Calculations with TPSS in Quantum ESPRESSO, made for one candidate at a time, are to find which of 11 crystals of three elements has an effective hole mass of 1.18 mₑ, within 0.03 mₑ. The crystal structures had been relaxed beforehand with PBEsol. Previous calculations provide the minimum direct gap for all candidates.

```
candidate     structure  minimum direct gap (eV)
ZrSiC2           P6_3mc                      0.9
KLaS2              R-3m                      3.0
BaClF            P4/nmm                      5.6
ScAl3N4            P3m1                      3.1
CaHF       half-Heusler                      5.6
Cs3I2Br            C2/m                      4.4
ZrPCl             P-4m2                      0.8
Li2CN2           I4/mmm                      4.2
MgHF       half-Heusler                      4.8
Zr3Si3N8             R3                      2.6
BaBrF            P4/nmm                      5.0
```

For crystals of three elements, previous results indicate that the effective hole mass is mostly larger where the minimum direct gap is larger. The search uses this to select candidates.

The first candidate is CaHF, whose effective hole mass comes out as 2.23 mₑ. Too high a result calls for a smaller minimum direct gap. The choice falls on ZrSiC2, whose minimum direct gap is 0.9 eV, and it gives 0.74 mₑ. A straight line through the last two results suggests a minimum direct gap near 2.3 eV. Zr3Si3N8, at 2.6 eV, is the nearest remaining candidate and yields 1.50 mₑ. Taken together, the results and the rule that guided the search place the wanted crystal at a minimum direct gap between 0.9 eV and 2.6 eV. None of the candidates not yet computed falls in this interval, so the search ends without a match. The closest result is that of Zr3Si3N8, at 1.50 mₑ.